**On the biaxial strain in the (001) plane required for a given density of BaSrTi2O6 (P4/mmm)**

At what biaxial strain in the (001) plane does the density of BaSrTi2O6 (P4/mmm) reach 5.660 g/cm³, to within 0.020 g/cm³? This question is addressed here by calculations with PBEsol in GPAW. The set of settings at which calculations were possible is limited to -1.5, 0, +1.5 and +3 %.

Calculated at +3 %, the value is 5.422 g/cm³. The search has so far produced a value that is too low. As stretching a crystal usually lowers its density, the next run is made at +1.5 %, which returns 5.537 g/cm³. A straight line through the last two results reaches the target at about -0.1 %. The nearest available setting is 0 %, which gives 5.652 g/cm³. This lies within the tolerance around the target of 5.660 g/cm³, and the search ends after three runs.